**Band gap of InSb (wurtzite) as a function of thickness of a film with (10-10) faces**

At which thickness of a film with (10-10) faces does the band gap of InSb (wurtzite) reach 1.17 eV, within 0.04 eV? Calculations with PBEsol+D3(BJ) in SIESTA 5.4.2 answer this. The crystal structures were relaxed with PBE before these calculations. Values are available at 4, 8.1, 12.1 and 16.1 Å. Other settings have no entries.

Run 1 is at 8.1 Å. The result is 0.77 eV. The result is below the target. A second run at 16.1 Å shows the direction. It gives 0.33 eV. The result got worse, so the direction was wrong. We try 4 Å instead and get 1.18 eV. This is close enough to 1.17 eV. The search is complete.